Finding the biaxial strain in the (010) plane that gives CuSe2O5 (C2/c) a target strain normal to the plane

For CuSe2O5 (C2/c), we look for the biaxial strain in the (010) plane at which the strain normal to the plane comes to −0.65 % within 0.10 %. All runs use r2SCAN+D3(BJ) and are done in VASP. Runs can be done at -1.5, -0.75, +0.75 and +1.5 %, but not at any setting in between or beyond.

Our starting point is −0.75 %, which gives 0.63 %. The value we have is too high, and we know that a crystal that is stretched in a plane usually gets thinner across it. That points us to +1.5 %. This run gives −1.22 %.

Drawing a straight line through the last two points puts the target near +0.81 %, so we run at +0.75 %, the closest setting available, and get −0.62 %. This result is close enough, so no further runs are needed.